Among 8 crystals of space group P-6m2, a crystal is sought whose Debye temperature lies within 10.00 K of 352.23 K. The Debye temperature is obtained candidate by candidate from PBEsol calculations in the unnamed code. The search can draw on the mean atomic mass, which is known for each candidate and listed below.

```
candidate,mean atomic mass (u)
Nb2MoCN2,53.6
InCuAu2,143.1
Sr2NiCuAs2,74.6
Mo2AlC,57.7
Co3Ge2,64.4
TaVCN,64.5
Sr2NiCuP2,59.9
Sr2NiCuSb2,90.2
```

For crystals of space group P-6m2, a higher mean atomic mass has mostly been accompanied by a lower Debye temperature in earlier results. This relation is used to direct the search.

The search started from Mo2AlC, for which the calculated Debye temperature is 587.20 K. Because the result is too high, a candidate with a higher mean atomic mass followed, namely Sr2NiCuSb2 with 90.2 u. The calculated value is 262.96 K. From a linear estimate through the last two points, a mean atomic mass of about 81.3 u is expected to meet the target. Sr2NiCuAs2, with 74.6 u, lies closest, and it gave 318.14 K. Joining the last two results by a straight line gives a mean atomic mass of about 65.0 u for the target. Among those left, TaVCN (64.5 u) is nearest, and its result was 494.48 K. After four runs, the search is closed without a suitable crystal. The results obtained, read together with the guiding rule, place the required mean atomic mass between 64.5 u and 74.6 u. No untried candidate lies within these bounds. The nearest value recorded was 318.14 K, for Sr2NiCuAs2.